Which biaxial strain in the (001) plane gives ZrTi2Pb3O9 (P4mm) a density of 7.353 g/cm³? We accept any result within 0.010 g/cm³. To find out, we run SevenNet-l3i5 calculations in SevenNet. Keep in mind that only a few settings are available. They are -0.75, 0, +0.75 and +1.5 %.

At 0 %, the first calculation yields 7.272 g/cm³. The result is below the target. We do not yet know the direction to move. We try +1.5 % and get 7.435 g/cm³.

From the last two runs, a linear estimate gives about +0.75 %. The nearest available setting is +0.75 %. It yields 7.346 g/cm³. This is within the tolerance. So the search stops here.